Using PBEsol+D3 in SIESTA, I searched 13 crystals that contain magnesium for an effective electron mass of 0.09 mₑ, within 0.01 mₑ, one calculation at a time.

I started from earlier calculations, which provide the minimum direct gap of every candidate, as listed below.

```
candidate       structure  minimum direct gap (eV)
SrMgSe2              R-3m                     2.37
Ca2MgZnI2N2          Cmm2                     0.61
MgZnSe2               R3m                     1.81
LiMgAs       half-Heusler                     1.79
MgZnI4               P2/m                     2.56
Mg2Zn3CdO6           P3m1                     1.44
Mg3Cd4Te6Se            Cm                     1.43
MgCdCl4              C2/m                     4.06
MgF2               rutile                     6.71
Mg2HgTe2Se          I-4m2                     1.00
MgZn3O4              P3m1                     1.32
MgZn4SeS4             R3m                     1.87
Mg5Te4Se              I-4                     2.51
```

For crystals that contain magnesium, earlier results show a clear tendency: a larger minimum direct gap mostly comes with a larger effective electron mass. I let this guide the choice.

First up is SrMgSe2, with an effective electron mass of 0.17 mₑ.

Since the value is too high, I chose Mg3Cd4Te6Se, with a minimum direct gap of 1.43 eV, which is smaller. The result is 0.12 mₑ.

Drawing a straight line through the last two results, I expect the target near a minimum direct gap of 0.87 eV. The closest candidate left is Mg2HgTe2Se, at 1.00 eV, which gives 0.10 mₑ.

This is the crystal I was looking for, and the search ends after three runs.